### Share of Ge replaced by Si as a means of setting the density of Ge (diamond)

For Ge (diamond), the question is which share of Ge replaced by Si brings the density to 5.0 g/cm³, within 0.1 g/cm³. This is answered by calculations with PBEsol in VASP. Runs are limited to 0, 12.5, 50, 75 and 100 %, and no intermediate settings are available.

We begin at 75 %, which gives 3.2 g/cm³.

The value falls short of the target. Since one run alone does not indicate the direction, we try 100 % next and obtain 2.3 g/cm³.

The last two results define a straight line that meets the target at about 25 %. At 12.5 %, the nearest setting available, the value is 5.0 g/cm³.

With this, the target of 5.0 g/cm³ is met within the tolerance, and the search stops here.